# Looking through crystals of the CsCl type that contain iridium for a set mean nearest-neighbour distance

Which of 11 crystals of the CsCl type that contain iridium has a mean nearest-neighbour distance of 2.78 Å, within 0.01 Å? The mean nearest-neighbour distance is calculated with PET-OMAD-S in UPET, one candidate at a time.

Each candidate comes with a known mean atomic mass:

| candidate | mean atomic mass (u) |
|---|---|
| AlIr | 109.60 |
| CuIr | 127.88 |
| IrMo | 144.09 |
| IrSi | 110.15 |
| LuIr | 183.59 |
| IrPb | 199.71 |
| GaIr | 130.97 |
| InIr | 153.52 |
| YIr | 140.56 |
| ScIr | 118.59 |
| AuIr | 194.59 |

For crystals of the CsCl type that contain iridium, the mean atomic mass and the mean nearest-neighbour distance tend to rise together. Earlier results show that a higher mean atomic mass mostly means a larger mean nearest-neighbour distance. The search follows that hint.

Starting with CuIr, we get 2.54 Å. The result falls short. We turn to a crystal with a higher mean atomic mass: LuIr, at 183.59 u. Its result is 2.87 Å. This is above the target. A candidate with a lower mean atomic mass should help, and IrMo has one, at 144.09 u. Its result is 2.69 Å. The last two results define a straight line. It reaches the target at a mean atomic mass of roughly 163.84 u. InIr, at 153.52 u, is the nearest candidate left, and it gives 2.78 Å. This crystal matches 2.78 Å closely enough. The search is over.